Search over biaxial strain in the (010) plane for a target density of states near the Fermi level of Cr3Ru3P2 (Pm)

We look for the biaxial strain in the (010) plane that brings the density of states near the Fermi level of Cr3Ru3P2 (Pm) to 0.92 states/eV per atom, to within 0.01 states/eV per atom, with PBEsol calculations run in VASP. Only -1, 0, +1 and +2 % are available as settings for the runs.

The first run, at -1 %, gives 0.80 states/eV per atom. The first run used an end setting of the range and its result was too low, so only settings on one side remain. The next is +1 %, which gives 0.89 states/eV per atom. From a straight line through the last two points, the target lies at about +1.7 %. At +2 %, the nearest available setting, the run gives 0.92 states/eV per atom. That meets the target 0.92 states/eV per atom within the tolerance. Search complete after three runs.